A search for a set minimum direct gap across crystals of space group R3

The task is to find which of 8 crystals of space group R3 has a minimum direct gap of 0.766 eV, within 0.100 eV. We calculate the minimum direct gap one candidate at a time with PBE in SIESTA.

We already know the volume per atom of each candidate from earlier calculations, listed here.

| candidate | volume per atom (Å³) |
|---|---|
| ScAl2GaS6 | 18.970 |
| ScAl2GaO6 | 9.797 |
| NaLiBi2O6 | 13.569 |
| Y3AlO6 | 12.925 |
| ZrZn2GeO6 | 11.060 |
| LiTi2SbS6 | 20.447 |
| TiCd2SnO6 | 13.058 |
| AlBi3O6 | 14.814 |

Within crystals of space group R3, a larger volume per atom mostly means a smaller minimum direct gap, as earlier results show. This trend steers the selection.

First, Y3AlO6 yields 4.617 eV. Too high. The next choice is ScAl2GaS6, with a larger volume per atom of 18.970 Å³, and it returns 1.882 eV. Above target. Next comes LiTi2SbS6, with a larger volume per atom (20.447 Å³), and the result is 0.768 eV. This crystal meets the target of 0.766 eV, so the search ends after three runs.